We seek the biaxial strain in the (001) plane for which the calculated volume per atom of Mg3As2 (Pn-3m) equals 23.936 Å³ within 0.040 Å³. All runs use r2SCAN in the unnamed code. The admissible settings are 0, +0.8, +1.6 and +2.4 %, and no values between them are computed.

At 0 %, the starting point, the result is 23.407 Å³.
The value so far is too low. Since stretching a crystal usually gives it more volume, the next setting is +1.6 %, which gives 23.935 Å³.
With 23.935 Å³ at +1.6 %, the target of 23.936 Å³ is met. In all, two runs were made.